The task is to find, among 15 films that contain magnesium, one with an electron affinity of 2.897 eV to within 0.080 eV. Candidates are calculated one by one with LDA in Quantum ESPRESSO 7.5.

Values of the band gap from earlier calculations are given for each candidate in the table below.

| candidate | crystal structure | film | band gap (eV) |
|---|---|---|---|
| MgO(001) | rock salt | 10.4 Å | 3.78 |
| MgHgSe2(11-20) | P3m1 | 6.4 Å | 1.61 |
| MgZnSe2(11-20) | R3m | 4.0 Å | 2.66 |
| MgSn2Br6(10-10) | P-31m | 6.1 Å | 2.24 |
| Mg3ZnO4(11-20) | P3m1 | 8.0 Å | 2.33 |
| MgSnSeS(11-20) | R3m | 3.9 Å | 2.20 |
| MgTi2O5(001) | Cmcm | 9.9 Å | 2.29 |
| Mg3Cd2O5(110) | – | 8 Å, Cd at the surface | 0.89 |
| MgZn3CdS5(11-20) | R3m | 7.7 Å | 2.41 |
| MgSiO3(001) | Pnma | 4.7 Å | 3.43 |
| MgZn2S3(010) | Cc | 5.7 Å | 2.53 |
| Mg2ZnO3(100) | P2_1/m | 5.1 Å | 1.02 |
| MgZn4S5(11-20) | R3m | 3.8 Å | 2.72 |
| Mg4ZnO5(001) | Immm | 22.1 Å | 2.04 |
| Mg3ZnS4(110) | P4/mmm | 5.1 Å | 1.95 |

Earlier results for films that contain magnesium show that those with a larger band gap mostly have a smaller electron affinity. This guides the choice of candidate.

The first candidate is MgTi2O5(001), with an electron affinity of 4.069 eV. The result exceeds the target. The next candidate is therefore MgSiO3(001), whose band gap is larger at 3.43 eV, and it yields 2.886 eV. That result is within the tolerance, and this crystal is therefore the one sought.